Among 10 crystals of three elements, we look for one with a minimum direct gap of 2.9 eV, within 0.1 eV. The minimum direct gap is calculated for one candidate at a time with r2SCAN+D3(BJ)-ATM in the unnamed plane-wave code. To guide the choice, the table below gives the mean atomic mass of each candidate, which is known in advance.

```
candidate          mean atomic mass (u)
AlCuS2 (P6_3/mmc)                    39
Al2GaSb3 (P3m1)                      81
Ca4Bi2O (I4/mmm)                     85
Ta2Mo2O11 (R-3m)                     49
BaCd2As2 (P-3m1)                    102
B3Sb2As (P3m1)                       58
Zn2CdTe3 (I-4m2)                    104
Sc3GaO6 (R3)                         30
TaNO (P2_1/c)                        70
AlGa2As3 (Imm2)                      65
```

Previous results for crystals of three elements point to a pattern. Those with a higher mean atomic mass tend to have a smaller minimum direct gap, and this pattern steers the search.

Starting with Al2GaSb3, we find a minimum direct gap of 0.9 eV. The last result lies below the target, which calls for a lower mean atomic mass. The candidate AlCuS2, at 39 u, yields 1.9 eV. To bring the value up toward the target, we take Sc3GaO6, with a lower mean atomic mass of 30 u. Its result is 4.9 eV. So the search ends without finding the crystal it was looking for. Taken together, the earlier results and the search rule narrow the mean atomic mass down to between 30 u and 39 u, a window that none of the remaining candidates enters. The nearest approach to the target of 2.9 eV was made by AlCuS2, with 1.9 eV.